**Selecting from crystals of two elements a crystal of given effective hole mass**

We seek, among 10 crystals of two elements, a crystal with an effective hole mass of 0.727 mₑ to within 0.060 mₑ. Each candidate is calculated in turn with LDA, using Quantum ESPRESSO.

Previous calculations have already established the band gap of the candidates, and these values are listed here.

```json
[
  {"candidate": "AgBr", "structure": "rock salt", "band gap (eV)": 0.37},
  {"candidate": "HfO2", "structure": "rutile", "band gap (eV)": 3.90},
  {"candidate": "SiO2", "structure": "P4_12_12", "band gap (eV)": 5.58},
  {"candidate": "MoS2", "structure": "P6_3/mmc", "band gap (eV)": 0.71},
  {"candidate": "V2O5", "structure": "Pmmn", "band gap (eV)": 1.32},
  {"candidate": "Si9Ge", "structure": "R3m", "band gap (eV)": 0.43},
  {"candidate": "GaN", "structure": "wurtzite", "band gap (eV)": 2.12},
  {"candidate": "BeO", "structure": "wurtzite", "band gap (eV)": 8.07},
  {"candidate": "BaSe", "structure": "rock salt", "band gap (eV)": 1.70},
  {"candidate": "Li2O", "structure": "antifluorite", "band gap (eV)": 4.96}
]
```

The candidates are chosen with a rule drawn from earlier results for crystals of two elements, in which those with a larger band gap have mostly shown a larger effective hole mass. A first calculation, for AgBr, gives 0.454 mₑ. To raise the result, a crystal with a larger band gap is chosen, namely V2O5 at 1.32 eV, and it yields 1.773 mₑ. On a linear estimate from the last two results, the target corresponds to a band gap of roughly 0.57 eV. The closest remaining candidate is Si9Ge, at 0.43 eV, which yields 0.206 mₑ. A linear estimate through the last two points gives a band gap of about 0.73 eV for the target. The remaining candidate closest to this is MoS2, with 0.71 eV, and the calculation gives 0.713 mₑ. This meets the target 0.727 mₑ within the tolerance, and the search among the crystals concludes after four runs.